To find which of 11 sheets that contain tellurium has an interlayer binding energy of 0.38 J/m² within 0.01 J/m², I calculated the candidates one by one with rev-vdW-DF2 in VASP 6.6.1.

For reference, the candidates and their layer spacing, known from earlier calculations, are:

```json
[
  {"candidate": "GeBi2Te3Se", "form": "parallel, Te over Bi", "layer spacing (Å)": 14.218},
  {"candidate": "Ga2TeSe", "form": "parallel, Se over a hollow", "layer spacing (Å)": 8.243},
  {"candidate": "GeSb2Te4", "form": "turned 180°, Te over Te", "layer spacing (Å)": 15.056},
  {"candidate": "Ti2PTe2", "form": "parallel, Te over Te", "layer spacing (Å)": 10.246},
  {"candidate": "WTeSe", "form": "turned 180°, Se over Te", "layer spacing (Å)": 7.436},
  {"candidate": "GeBi2Te4", "form": "turned 180°, Te over Te", "layer spacing (Å)": 15.251},
  {"candidate": "NbTeSe", "form": "parallel, Se over Nb", "layer spacing (Å)": 6.609},
  {"candidate": "HgPbTe2", "form": "parallel, Te over a hollow", "layer spacing (Å)": 8.436},
  {"candidate": "VTe2", "form": "turned 180°, Te over V", "layer spacing (Å)": 6.845},
  {"candidate": "Sc2GeTe2Se2", "form": "parallel, Se over Ge", "layer spacing (Å)": 14.034},
  {"candidate": "SnBiSbTe4", "form": "turned 180°, Te over a deeper Te", "layer spacing (Å)": 14.158}
]
```

Earlier results for sheets that contain tellurium show that those with a larger layer spacing mostly have a lower interlayer binding energy. I used this to guide the choice of the next candidate.

For the first candidate, HgPbTe2, the calculation gives 0.28 J/m². Since the result falls short of the target, the next candidate has a smaller layer spacing. I took NbTeSe (6.609 Å) and obtained 0.43 J/m². A straight line through the last two results puts the target at a layer spacing of about 7.218 Å. Of the remaining candidates, WTeSe comes nearest (7.436 Å), and it gives 0.24 J/m². The last two results, joined by a straight line, point to a layer spacing of about 6.827 Å. Among those left, VTe2 is closest, at 6.845 Å. It yields 0.38 J/m². The search therefore ends here, with this crystal as the one sought.